### Search over biaxial strain in the (0001) plane for a chosen maximum atomic spin moment of Ta4MnS8 (P6_3/mmc)

For Ta4MnS8 (P6_3/mmc), the biaxial strain in the (0001) plane is sought at which the maximum atomic spin moment comes to 3.845 μB (within 0.005 μB). Calculations with PBE in GPAW were used for this. Apart from -1.2, 0, +1.2 and +2.4 %, no settings are accessible to the runs.

Starting at 0 %, the result is 3.781 μB. Because the value lies below the target and the direction is unknown after one run, a run at +1.2 % followed. It gives 3.814 μB. From a straight line through the two most recent results, the target should be met near +2.3 %. The run was made at +2.4 %, the nearest possible setting, giving 3.845 μB. The target of 3.845 μB is thus met within tolerance, and the search stops here.